Which of 14 crystals that contain cadmium has a density of 6.505 g/cm³, within 0.100 g/cm³? The density is calculated with PBEsol in VASP for one candidate at a time. Candidates, with mean atomic mass as already known:

```json
[
  {"candidate": "CdAg2SiTe4", "structure": "I-42m", "mean atomic mass (u)": 108},
  {"candidate": "Mg5CdO6", "structure": "Cmmm", "mean atomic mass (u)": 27},
  {"candidate": "MnCdTe2", "structure": "Pmn2_1", "mean atomic mass (u)": 106},
  {"candidate": "CdTe4S", "structure": "Pmn2_1", "mean atomic mass (u)": 109},
  {"candidate": "CdPb2Te3", "structure": "C2", "mean atomic mass (u)": 152},
  {"candidate": "ZnCd2HgTe4", "structure": "Pm", "mean atomic mass (u)": 125},
  {"candidate": "ErYInCd", "structure": "F-43m", "mean atomic mass (u)": 121},
  {"candidate": "Zn4CdS5", "structure": "I-4m2", "mean atomic mass (u)": 53},
  {"candidate": "Cd3TeSe2", "structure": "P6_3mc", "mean atomic mass (u)": 104},
  {"candidate": "CdGe2SnN4", "structure": "Cm", "mean atomic mass (u)": 54},
  {"candidate": "CdP4", "structure": "P2_1/c", "mean atomic mass (u)": 47},
  {"candidate": "RbYCdN2", "structure": "Pm", "mean atomic mass (u)": 63},
  {"candidate": "CdGeBi2", "structure": "P-4m2", "mean atomic mass (u)": 151},
  {"candidate": "Cd2TeSe", "structure": "Cm", "mean atomic mass (u)": 108}
]
```

For crystals that contain cadmium, earlier results indicate that mean atomic masses and densities mostly rise together. Candidates are chosen accordingly.

The search begins with CdP4, which gives 3.905 g/cm³. That is too low. Next comes a crystal with a higher mean atomic mass: ErYInCd, at 121 u. It gives 7.892 g/cm³. From a straight line through the last two points, the target corresponds to a mean atomic mass of about 95 u. Cd3TeSe2, at 104 u, comes nearest among those left and yields 5.710 g/cm³. The last two results, joined by a straight line, place the target near a mean atomic mass of 110 u. CdTe4S, with 109 u, is closest of those left. Result: 5.877 g/cm³. Outcome: no match. Expected mean atomic mass: 109 u to 121 u, based on results to date and the rule guiding the search. Untried candidates in this interval: none. Closest: CdTe4S, at 5.877 g/cm³. Total: four runs.